At which share of Sn replaced by Ti does the lattice parameter c of SnS2 (CdI2 type) come to 5.81 Å within 0.02 Å? This was determined from a series of r2SCAN+D3(BJ) calculations performed with VASP 6.6.1. Runs are available at 0, 33.3, 66.7 and 100 % and at no other settings.

At 66.7 %, the calculated value is 5.78 Å.
This is too low, and since a single run does not indicate which direction to take, a second run was performed at 0 %. It gives 5.94 Å.
As the target falls between the results for 0 % and 66.7 %, the next run was placed at 33.3 %. The value obtained is 5.87 Å.
Between the neighbouring settings 33.3 % and 66.7 % the result passes through the target of 5.81 Å, but neither setting itself comes within the tolerance. The best available result is therefore that for 66.7 %, 5.78 Å. On a linear interpolation, the target corresponds to about 56 %.